The question is at which biaxial strain in the (001) plane the effective electron mass of Si3Ge3N8 (Cc) comes to 0.437 mₑ, within 0.004 mₑ. It is settled by LDA calculations run in CP2K. Geometries come from an earlier relaxation with PBE. The settings open to us are limited to -1.2, 0, +1.2 and +2.4 %.

The first run, at +1.2 %, gives 0.411 mₑ. That is too low, and one run does not show which way to go, so a second run is made at +2.4 %. It gives 0.387 mₑ. A linear estimate from the last two runs points to about -0.1 %. The closest available setting, 0 %, gives 0.437 mₑ. Target reached within the tolerance after three runs, so no further runs are needed.